Which of the crystals of four elements had the longitudinal speed of sound we wanted

We had 15 crystals of four elements and wanted one with a longitudinal speed of sound of 6.1 km/s, give or take 0.2 km/s. Each candidate took its own PET-OMAD-S calculation in UPET, one after the other.

From earlier calculations we already had the mean nearest-neighbour distance of each candidate, listed below.

\begin{tabular}{lrr}
\hline
candidate & structure & mean nearest-neighbour distance (Å) \\
\hline
RbKMg2F6 & Fm-3m & 2.181 \\
ZnCdHgSe3 & Cm & 2.509 \\
Al4GaIn2Sb7 & Imm2 & 2.681 \\
Al2InBiAs2 & P3m1 & 2.559 \\
Li2MgZnAs2 & P-4m2 & 2.595 \\
Zr2Ti2CN3 & R3m & 2.178 \\
MgZn2TeSe2 & P3m1 & 2.485 \\
MgZnCd2S4 & P3m1 & 2.419 \\
Ca2WMoO8 & I-4 & 1.895 \\
Ti2Mo2CN3 & R3m & 2.098 \\
Ta3VW2N6 & Pmm2 & 2.158 \\
ZnHgSiSe4 & I-4 & 2.377 \\
BaCaMg4As4 & P2/m & 2.755 \\
AlSnBrN2 & I-4m2 & 2.032 \\
Cd2SnPbS4 & Cmmm & 2.780 \\
\hline
\end{tabular}

For crystals of four elements, earlier results suggested that when the mean nearest-neighbour distance was larger, the longitudinal speed of sound was mostly lower. That steered the choice.

The search began with Zr2Ti2CN3, at 8.2 km/s. The value was too high. Next came Al2InBiAs2, a crystal with a larger mean nearest-neighbour distance (2.559 Å), and it gave 3.8 km/s. Joining the last two results with a straight line, we put the target at a mean nearest-neighbour distance of roughly 2.360 Å. We took ZnHgSiSe4, the closest one left at 2.377 Å, and got 3.3 km/s. This time the rule of thumb failed. ZnHgSiSe4 took us further from the target, so the mean nearest-neighbour distance was not all that counted. We kept going. With the result below the target, we chose RbKMg2F6, which had a smaller mean nearest-neighbour distance at 2.181 Å, and got 6.0 km/s. That matched 6.1 km/s, which made this the crystal we had been after.